We search 16 crystals of three elements for a minimum direct gap of 3.4 eV, within 0.2 eV. Each candidate is calculated in turn with PBE+D3(BJ) in VASP 6.6.1.

The table below gives the known mean atomic mass for each candidate.

\begin{tabular}{lrr}
\hline
candidate & structure & mean atomic mass (u) \\
\hline
CaSnO2 & P4mm & 47.7 \\
CdHgBr4 & P-4m2 & 105.4 \\
GaInSe3 & R3m & 84.3 \\
Mo2SeS3 & P2\_1/m & 61.2 \\
TaBiBr8 & P2/m & 102.9 \\
Hf3SnS8 & P-3m1 & 75.9 \\
Mo2SeS3 & Pmm2 & 61.2 \\
VOF3 & P-42\_1m & 24.8 \\
ZrTiI8 & C2 & 115.4 \\
SnSeS & P6\_3mc & 76.6 \\
Ga4Te3S & P3m1 & 86.7 \\
InAgCl4 & C2/m & 60.7 \\
Mg3ZnO4 & P3m1 & 25.3 \\
Si3As2O9 & P6\_3/m & 27.0 \\
NaHS & P2\_1/m & 18.7 \\
MgSiN2 & Pna2\_1 & 20.1 \\
\hline
\end{tabular}

For crystals of three elements, a higher mean atomic mass mostly goes with a smaller minimum direct gap. The choice of candidate follows this.

The search begins with Mg3ZnO4. The calculated minimum direct gap is 2.1 eV.

Too low. Next is NaHS, whose mean atomic mass is lower at 18.7 u. The result is 3.4 eV.

That is within the tolerance, so this crystal is the one sought. The search took two runs.